A search among zinc vacancies for a given defect formation energy: progress report

This search covers 15 zinc vacancies. The aim is a defect formation energy of 3.686 eV, with a tolerance of 0.100 eV, and the defect formation energy is computed with MACE-MPA-0 in MACE for one candidate at a time.

Previous calculations supply the outward shift of the neighbours of each candidate. They are summarised in the following table.

```
candidate,crystal structure,defect,mean outward shift of neighbours (Å)
Zn8Cu5,I-43m,"Zn vacancy (11-fold site), cell of 25 atoms",-0.09
MgZn2O3,P3m1,"Zn vacancy (site 2 of 4), cell of 35 atoms",0.24
Zn3TeSeS,P3m1,"Zn vacancy (next to 3 Se and 1 Te), +0.75% biaxial strain in the (0001) plane, cell of 23 atoms",-0.13
Zn3TeO6,R3,"Zn vacancy (site 3 of 3), cell of 39 atoms",0.15
Mg3Zn4O7,R3m,"Zn vacancy (site 1 of 4), cell of 41 atoms",0.22
Y2ZnPt,P4/mmm,"Zn vacancy, cell of 31 atoms",0.00
Mg3ZnO4,Cmmm,"Zn vacancy, cell of 31 atoms",0.10
ZnCd3S4,P-43m,"Zn vacancy, cell of 31 atoms",-0.07
ZnGa2O4,spinel,"Zn vacancy, cell of 27 atoms",0.09
ZnCo2S4,spinel,"Zn vacancy, cell of 27 atoms",0.01
Mg2ZnCdO4,Cm,"Zn vacancy (site 1 of 2), cell of 31 atoms",0.11
ZnS,P6_3mc,"Zn vacancy (site 1 of 2), −1.5% biaxial strain in the (0001) plane, cell of 31 atoms",-0.08
Zn4GeSnO8,F-43m,"Zn vacancy, cell of 27 atoms",0.11
Zn4CdSe4S,R3m,"Zn vacancy (site 2 of 4), cell of 29 atoms",-0.10
MgZn2Te3,Pmm2,"Zn vacancy (site 2 of 3), cell of 23 atoms",-0.12
```

Within zinc vacancies, earlier results link a larger outward shift of the neighbours to a higher defect formation energy in most cases. This relation shapes the choice of candidates. Our first calculation was for the Zn vacancy in MgZn2Te3. Its defect formation energy is 2.040 eV. That is too low, so the next candidate should have a larger outward shift of the neighbours. We chose the Zn vacancy in ZnCo2S4, whose outward shift of the neighbours is 0.01 Å, and it gives 1.647 eV. For the Zn vacancy in ZnCo2S4 the value went the wrong way, which shows that the outward shift of the neighbours alone does not decide the outcome. Since the value is too low, we picked the Zn vacancy in Zn3TeO6, which has a larger outward shift of the neighbours of 0.15 Å. The result is 4.276 eV. The target lies lower, so we went to a crystal with a smaller outward shift of the neighbours: the Zn vacancy in Mg3ZnO4, at 0.10 Å, which gives 3.636 eV. This crystal is the one we were looking for, so the search stops here.